Target: an effective hole mass of 0.741 mₑ, within 0.050 mₑ, among 13 crystals with the cubic perovskite structure. Candidates are computed one by one using PBEsol in Quantum ESPRESSO.

Each candidate's minimum direct gap, from earlier calculations:

```
candidate  minimum direct gap (eV)
ZrSnO3                        1.70
HfSnO3                        1.70
TiSnO3                        1.04
KMgH3                         4.58
SrHfS3                        1.09
CsSnCl3                       0.58
NaCaBr3                       3.41
ScGaO3                        2.21
YAlO3                         3.42
CsCaH3                        2.88
SrTiO3                        2.20
CsCaBr3                       4.65
LiPbBr3                       1.39
```

Earlier results for crystals with the cubic perovskite structure show that those with a larger minimum direct gap mostly have a larger effective hole mass, which guides the choice.

1. The search begins with CsSnCl3, at 0.064 mₑ.
2. Since the value is too low, we pick ScGaO3 with its larger minimum direct gap (2.21 eV) and obtain 0.674 mₑ.
3. Too low. Next is CsCaH3, with the larger minimum direct gap of 2.88 eV, giving 0.782 mₑ.

The result is within tolerance, so this is the crystal sought, and the search ends after three runs.